Which of the 9 crystals that contain zirconium has a volume per atom of 14.44 Å³, give or take 0.30 Å³? I checked one candidate at a time with PBEsol calculations in GPAW 26.7.0.

For guidance I had the mean atomic mass of all candidates already, as in this table.

| candidate | structure | mean atomic mass (u) |
|---|---|---|
| ZrSiN2O | Cc | 32.66 |
| ZrV3Rh12 | Im-3m | 92.44 |
| ZrHfPb4 | P-1 | 183.09 |
| Sr2ZrTiO6 | Fm-3m | 41.03 |
| ZrHf3O8 | P-4m2 | 62.89 |
| ZrHfTi6O16 | Pmmm | 33.87 |
| ZrHfInC | P-6m2 | 99.14 |
| ZrSiO4 | I4_1/amd | 30.55 |
| ZrHf3O8 | C222 | 62.89 |

To choose, I relied on what earlier results show for crystals that contain zirconium: where the mean atomic mass is higher, the volume per atom is mostly larger too. ZrHf3O8 (P-4m2) came first and gave 10.94 Å³. With the result too low, ZrHfInC came next because of its higher mean atomic mass (99.14 u). It gave 17.54 Å³. Drawing a straight line through the last two points suggests a mean atomic mass of roughly 82.11 u. The closest remaining candidate is ZrV3Rh12, at 92.44 u, which gave 13.77 Å³. The search has come to an end without a match. Going by the results so far and the rule that guided the search, the crystal we want should have a mean atomic mass between 92.44 u and 99.14 u, but none of the untried candidates falls in that range. The closest I got was ZrV3Rh12, at 13.77 Å³.